The question here is which of 8 crystals of space group R-3m that contain carbon has a density of states near the Fermi level of 0.15 states/eV per atom, within 0.03 states/eV per atom. The density of states near the Fermi level was calculated with PBE in CP2K 2026.2, for one candidate at a time. The crystal structures used here had been relaxed beforehand with LDA.

The following table gives the known mean atomic mass of each candidate.

| candidate | mean atomic mass (u) |
|---|---|
| Mn2CO | 34.5 |
| V2CO | 32.5 |
| Cr2CO | 33.0 |
| Fe2CO | 34.9 |
| Hf3Nb2C5 | 78.1 |
| HfTiC2 | 62.6 |
| Ti2CN | 30.4 |
| Hf3TiC4 | 78.9 |

Among crystals of space group R-3m that contain carbon, a higher mean atomic mass mostly goes with a lower density of states near the Fermi level, according to earlier results. This guides which candidate to try next. We started with V2CO, which gives 0.50 states/eV per atom. This is above the target, so we turned to Hf3Nb2C5, whose mean atomic mass of 78.1 u is higher. Its result is 0.23 states/eV per atom. Since the result is too high, we moved to a higher mean atomic mass and calculated Hf3TiC4 (78.9 u), obtaining 0.14 states/eV per atom. With this result, the crystal is identified after three runs.